**Solution: choosing the share of Ca replaced by Ba that gives CaS (rock salt) its wanted mean nearest-neighbour distance**

The task is to find the share of Ca replaced by Ba at which CaS (rock salt) has a mean nearest-neighbour distance of 3.03 Å, within 0.02 Å. The runs use PBEsol in VASP. Runs can be done only at 0, 25, 50, 75 and 100 %.

Starting at 75 %, the result is 3.10 Å. That is too high, and one run alone does not show which way to go, so a second run is made at 25 %. It gives 2.93 Å. From the last two runs, a linear estimate gives about 54 %. Of the settings available, 50 % is nearest: 3.02 Å. The search therefore ends here, after three runs, with a result close enough to 3.03 Å.

For reference, here are all the runs in the sequence in which they were made.

<table>
<tr><th>share replaced (%)</th><th>mean nearest-neighbour distance (Å)</th></tr>
<tr><td>75</td><td>3.10</td></tr>
<tr><td>25</td><td>2.93</td></tr>
<tr><td>50</td><td>3.02</td></tr>
</table>